Biaxial strain in its plane required for a given mean nearest-neighbour distance in TaWTe4 (single layer)

The biaxial strain in its plane giving a mean nearest-neighbour distance of 2.766 Å ± 0.001 Å for TaWTe4 (single layer) is sought. Runs are made with PET-OMat-S in UPET. Calculations can be carried out at -2, -1, 0, +1 and +2 % and at no other settings.

Run 1, at −2 %: 2.754 Å. Result so far: too low. It is known that stretching a crystal usually moves its atoms apart. Accordingly, 0 % was run next and gave 2.761 Å.

The last two runs, joined by a straight line, put the target near +1.4 %. At +1 %, the nearest available setting, 2.766 Å is obtained. This meets the target: +1 %, with 2.766 Å, after three runs.